A search of crystals that contain gallium for a target band gap

We wish to identify which of 10 crystals that contain gallium comes within 0.07 eV of a band gap of 0.89 eV. Each candidate is calculated separately in VASP with rSCAN. All structures had been relaxed beforehand, using PBE.

The table below gives the mean atomic mass of each candidate, which is known in advance.

| candidate | structure | mean atomic mass (u) |
|---|---|---|
| GaCuSeS | I2_12_12_1 | 61.08 |
| Sc2AlGaO6 | Cm | 28.26 |
| GaAgSeS | I2_12_12_1 | 72.16 |
| YGaInN3 | I4mm | 52.58 |
| GaAuSeS | I2_12_12_1 | 94.43 |
| GaInBi2O6 | P-6m2 | 69.85 |
| GaIn2P3 | C222_1 | 65.38 |
| ScAlGaN3 | Imm2 | 30.61 |
| GaInN2 | Pmn2_1 | 53.14 |
| GaP | R-3m | 50.35 |

Within crystals that contain gallium, earlier results show that the band gap is mostly smaller when the mean atomic mass is higher. This observation guides the choice that follows.

To begin with, we calculate GaInBi2O6 and find a band gap of 1.63 eV.

This is too high, so we next choose a crystal with a higher mean atomic mass: GaAuSeS, whose mean atomic mass is 94.43 u. It gives 0.00 eV.

Because this is too low, the next run is for GaAgSeS, a crystal with a lower mean atomic mass (72.16 u). It yields 0.94 eV.

Its value matches the target of 0.89 eV within the tolerance, so this crystal is the one we sought.